Task: find which of 11 crystals that contain cadmium has a mean nearest-neighbour distance of 3.0700 Å within 0.0200 Å, calculating the mean nearest-neighbour distance with rev-vdW-DF2 in Quantum ESPRESSO for one candidate at a time.

Already available for all candidates is the mean atomic mass:

```
candidate,mean atomic mass (u)
CdS (rock salt),72.2
InCd3 (Cu3Au type),113.0
CdPbI4 (P2/m),137.9
CdSiSbCl (P3m1),74.4
CdSnO2 (P4mm),65.8
CdGeTe2 (I4/mcm),110.1
CdPbBr4 (P2/m),106.5
CdPbCl4 (P2/m),76.9
CdSnPCl (P3m1),74.4
Cd3SnTe2Se2 (P4mm),108.6
CdGe2I6 (P-3m1),113.2
```

The choice is guided by earlier results for crystals that contain cadmium: a higher mean atomic mass mostly means a larger mean nearest-neighbour distance.

The first run, for CdS, gives 2.7263 Å. Too low. Next is CdPbBr4, whose mean atomic mass is higher (106.5 u). Result: 2.8647 Å. The result is too low. CdGe2I6, with the higher mean atomic mass of 113.2 u, follows and gives 3.0159 Å. Too low, hence CdPbI4, with mean atomic mass 137.9 u, which is higher. It gives 3.0766 Å. So this crystal is the one sought.